The task is to find, among 12 crystals of space group I4/mmm that contain silicon, one whose volume per atom equals 17.685 Å³ within 0.200 Å³. Each candidate is calculated in turn with SevenNet 0.13.0 at the SevenNet-0 level.

The candidates are listed below together with their known mean atomic mass.

| candidate | mean atomic mass (u) |
|---|---|
| NdPd2Si2 | 82.65 |
| CeRu2Si2 | 79.69 |
| WSi2 | 80.00 |
| LaAu2Si2 | 117.80 |
| ZrCo2Si6 | 41.96 |
| CrSi2 | 36.06 |
| MoSi2 | 50.71 |
| Ca2SiO4 | 24.61 |
| NbSi2 | 49.69 |
| ScNi2Si2 | 43.70 |
| CePd2Si2 | 81.83 |
| CaPd2Si2 | 61.82 |

Among crystals of space group I4/mmm that contain silicon, those with a higher mean atomic mass have mostly been found to have a larger volume per atom as well. The choice is guided accordingly. The first crystal calculated is NbSi2, with a volume per atom of 15.012 Å³. Too low a value calls for a higher mean atomic mass, and WSi2, with 80.00 u, is calculated next, yielding 13.702 Å³. For WSi2, the rule of thumb fails, as the result departs from the target. Other factors besides the mean atomic mass must play a part, and the search proceeds. As the value lies below the target, LaAu2Si2 is selected, having a higher mean atomic mass of 117.80 u. It gives 19.914 Å³. As the value lies above the target, NdPd2Si2 is selected, having a lower mean atomic mass of 82.65 u. It gives 17.971 Å³. The value exceeds the target. Next, CePd2Si2 is chosen for its lower mean atomic mass (81.83 u), and 17.765 Å³ is obtained. The search is ended here, since this crystal is the one sought. It was found after five runs.